### Finding the share of Ru replaced by Co that gives AlRu (CsCl type) a chosen density

Calculations with r2SCAN in the unnamed plane-wave code are used to find the share of Ru replaced by Co at which the density of AlRu (CsCl type) comes to 7.748 g/cm³, within 0.080 g/cm³. Only the settings 0, 25, 50, 75 and 100 % are available for runs.

At 100 %, the first run yields 6.339 g/cm³. A result below the target from the first run, made at an extreme setting, leaves only one side of the range to explore. The search therefore moves to 50 %, where the value is 7.180 g/cm³. A straight line through the last two runs reaches the target at about 16 %. The nearest available setting is 25 %, which gives 7.594 g/cm³. Moving on in the same direction, the next run at 0 % gives 8.014 g/cm³. Neither of the adjacent settings 0 % and 25 % gives a result within the tolerance, although the target of 7.748 g/cm³ lies between them. The nearer one is 25 %, with 7.594 g/cm³. If the result varied linearly between them, the target would be reached at about 16 %.